The pressure at which Li2Te (antifluorite) reaches a set lattice parameter a

At which pressure does the lattice parameter a of Li2Te (antifluorite) come to 6.32 Å, within 0.01 Å? The search answers this with PBE calculations in VASP. Calculations are available only at 0, 1.5, 3 and 4.5 GPa.

A first calculation at 0 GPa yields 6.51 Å. A result that is too high calls for a change of setting. The change is chosen because pressure usually shortens the lattice parameters. 1.5 GPa is taken next. It yields 6.40 Å. The last two runs define a straight line. It meets the target at about 2.6 GPa. The next run is at 3 GPa, the nearest available setting, and gives 6.31 Å. This meets the target. At 3 GPa the value is 6.31 Å. The search took three runs.